**Finding the biaxial strain in the (001) plane that gives BN (zinc blende) the wanted isotopically pure lattice thermal conductivity at 300 K**

Problem: at which biaxial strain in the (001) plane does the isotopically pure lattice thermal conductivity at 300 K of BN (zinc blende) reach 1817 W/(m K), to within 30 W/(m K)? We answer this with PET-OMat-S+D3(BJ) calculations in UPET. Keep in mind that calculations are available only at -1.5, 0, +1.5 and +3 %, so the answer has to be one of these settings.

The calculation at 0 % comes out at 1656 W/(m K). Too low. To learn which direction helps, we make a second run at +3 % and obtain 1269 W/(m K). A linear estimate from the last two points puts the target near -1.2 %. We take the closest setting, -1.5 %, and obtain 1827 W/(m K). That is within the tolerance, which ends the search after three runs.